My goal was a density of 6.85 g/cm³ for LaCd (CsCl type), within 0.10 g/cm³, by adjusting the share of Cd replaced by Hg. I did the calculations in VASP 6.6.1 at the r2SCAN level. I can't choose the setting freely. The runs can be done at 0, 33.3, 66.7 and 100 % and at no other values.

Starting at 33.3 %, I got a value of 7.75 g/cm³.

That is too high, and from one run I couldn't tell which way to go, so I tried 100 % next. It gave 9.51 g/cm³.

Wrong direction. On the other side, at 0 %, I got 6.89 g/cm³.

This is close enough to 6.85 g/cm³, and the search ended with that run.